# Tuning the lattice parameter c of In2Co (Fddd) through the pressure

Target: a lattice parameter c of 17.5263 Å for In2Co (Fddd), within 0.0300 Å. The pressure is varied in PET-OMat-S runs with UPET. Calculations can be done at 0, 2.5, 5, 7.5 and 10 GPa and at no other settings.

The first run, at 0 GPa, gives 17.9406 Å. The current result is too high. This points to 5 GPa, because pressure usually shortens the lattice parameters, and the run at 5 GPa gives 17.6352 Å. A straight line through the two latest runs hits the target at about 6.8 GPa. At 7.5 GPa, the nearest available setting, the result is 17.5149 Å. This is within tolerance of the target, so the search ends.

All runs described above, in the order they were made:

\begin{tabular}{lr}
\hline
pressure (GPa) & c (Å) \\
\hline
0 & 17.9406 \\
5 & 17.6352 \\
7.5 & 17.5149 \\
\hline
\end{tabular}